A target elastic constant C11 among crystals that contain nitrogen

Among 9 crystals that contain nitrogen, we look for one with an elastic constant C11 of 433 GPa, to within 10 GPa. Candidates are calculated one after another with PET-OMAD-S in UPET.

For each candidate, the formation energy is already available from previous calculations:

```
candidate,structure,formation energy (eV/atom)
Ti2Mo2CN,I-4m2,-0.6994
Sc4AlN5,R-3m,-1.9176
Hg2Ge2N3Cl3,R3,-0.0028
Hf2TiN3,P-3m1,-1.9276
ZrTa2N3,P-62m,-1.4360
Al3InAs2N2,P-4m2,-0.5414
Hf2NbMoN4,P-6m2,-1.3463
Ga4PN3,P-43m,-0.3633
Hf5GeN8,F-43m,-1.4820
```

Among crystals that contain nitrogen, a higher formation energy has mostly gone with a lower elastic constant C11 in earlier results. The search uses this as a guide. Hg2Ge2N3Cl3 is calculated first and gives 147 GPa. Since the value is below the target, we move to a lower formation energy and take Hf5GeN8, whose formation energy is -1.4820 eV/atom. The result is 337 GPa. Too low. Next is a crystal with a lower formation energy, namely Hf2TiN3 (-1.9276 eV/atom), which gives 428 GPa. The result is within the tolerance, so this is the crystal that was looked for.